Among 12 crystals of space group Cmc2_1 that contain sulfur, one with a volume per atom of 17.33 Å³ within 0.40 Å³ is the goal. We compute the volume per atom candidate by candidate with r2SCAN in the unnamed code.

The following table gives the known mean atomic mass of all candidates.

```
candidate  mean atomic mass (u)
Ag2SnSeS2                  79.6
CdHg2Se2S                 117.3
Cu2SiS3                    41.9
CdHg2SeS2                 109.4
Mg2ZnSe2S                  50.7
Ag2GeS3                    64.1
Ti2SN2                     31.2
CuPtAsS2                   79.5
MgZn2S3                    41.9
Ag5PS4                     69.9
Ag5SbS4                    78.9
Cu2GeSe2S                  65.0
```

Earlier results for crystals of space group Cmc2_1 that contain sulfur show that those with a higher mean atomic mass mostly have a larger volume per atom, and this guides the choice of the next candidate.

The search starts with CdHg2SeS2, whose volume per atom comes out at 26.94 Å³.

To bring the result down, the next candidate is Cu2SiS3, whose mean atomic mass of 41.9 u is lower. It gives 17.45 Å³.

This meets the target of 17.33 Å³, so this crystal is the one sought.